Which of 12 crystals that contain nitrogen has a band gap of 1.79 eV, within 0.20 eV? We calculate the band gap one candidate at a time with LDA in Elk. Before these calculations, all structures were relaxed with rev-vdW-DF2.

The table below lists the mean atomic mass of each candidate, which is already known.

```
candidate    structure  mean atomic mass (u)
B2AsN            P-6m2                  27.6
InBPN            P-6m2                  42.7
BN            wurtzite                  12.4
GaN              P-6m2                  41.9
BN         zinc blende                  12.4
GaN               Fmm2                  41.9
ZrPbAsN           P3m1                  96.8
BN                Fmm2                  12.4
Ge2NF             Aem2                  44.6
BSbN2            P-3m1                  40.1
AlN              P-6m2                  20.5
B2SbN            P-6m2                  39.3
```

Earlier results for crystals that contain nitrogen show that those with a higher mean atomic mass mostly have a smaller band gap, which helps choose where to look next.

First up is BN (Fmm2), with a band gap of 3.21 eV. Being too high, this points towards a higher mean atomic mass. The candidate B2AsN, with a mean atomic mass of 27.6 u, gives 0.00 eV. A linear estimate based on the last two results gives a mean atomic mass of roughly 19.1 u. Among those left, AlN is closest at 20.5 u. Its result is 1.77 eV. This is the crystal we were looking for, so the search stops here.